We search for the strain along [010] under uniaxial stress that brings the minimum direct gap of Zn3TeSeS (Cm) to 0.932 eV ± 0.006 eV. All runs use PBE in GPAW. The available settings are -2.4, -1.6, -0.8 and 0 %. No other settings can be run.

A first calculation at 0 % yields 1.009 eV.

The starting setting was at the edge of the range, and its value is too high. So the search can only move one way. Next is −1.6 %, with a result of 0.931 eV.

The result meets the target of 0.932 eV within the tolerance. The search ends after two runs.

The exact target of 0.932 eV lies at about −1.579 %, by interpolation between runs.